We want to know at which pressure the volume per atom of LaCo5 (P6/mmm) comes to 13.214 Å³, allowing a deviation of 0.050 Å³. Calculations with PBEsol in VASP give the answer. Calculations are available at 0, 3, 6, 9 and 12 GPa and at no other settings.

A first calculation at 0 GPa yields 13.750 Å³. At this point the value is too high. It is known that pressure lowers the volume per atom, so the search moves to 3 GPa. The result there is 13.485 Å³. Following a straight line through the last two points, the target should lie near 6.1 GPa. So the next run is at 6 GPa, the closest setting, and gives 13.244 Å³. That is close enough to 13.214 Å³, and no further runs are needed.

For reference, the following table collects every run from this section in the order they were made.

| pressure (GPa) | volume per atom (Å³) |
|---|---|
| 0 | 13.750 |
| 3 | 13.485 |
| 6 | 13.244 |